Adjusting share of Ga replaced by In to reach a chosen volume per atom in AlGa3O6 (Cm)

Target: a volume per atom of 12.09 Å³ for AlGa3O6 (Cm), within 0.10 Å³. To get there, the share of Ga replaced by In is changed and each run is calculated in the unnamed code with r2SCAN. Calculations are limited to 0, 33.3, 66.7 and 100 %.

Starting at 0 %, the calculation gives 10.17 Å³. With the first run at the end of the range and the result too low, the search can only go one way. 33.3 % comes next and gives 11.04 Å³. Straight-line estimate: 73 %. The run at 66.7 %, nearest to it, yields 11.20 Å³. Continuing past the last setting, 100 % is tried and yields 12.11 Å³. Done after four runs. The setting 100 % gives 12.11 Å³. By interpolation, the 12.09 Å³ mark falls near 99.3 %.